Target minimum direct gap for AlSe (single layer) and the biaxial strain in its plane that yields it

Search for AlSe (single layer): at what biaxial strain in its plane is the minimum direct gap equal to 3.37 eV, within 0.01 eV? Each run is an HSE06@PBE calculation in GPAW 26.7.0. Before these calculations, all structures had been relaxed with r2SCAN. Runs are available only at -2, -1, 0, +1 and +2 %.

Run 1 at 0 % gives 3.41 eV. Too high. A second run at +2 % shows which way to go. It gives 3.31 eV. The last two runs, joined by a straight line, point to about +0.8 %. The closest available setting is +1 %, which gives 3.37 eV. This is within the tolerance. The search ends.

For reference, the table repeats all runs in the order they were carried out.

```
strain (%)  minimum direct gap (eV)
0                              3.41
2                              3.31
1                              3.37
```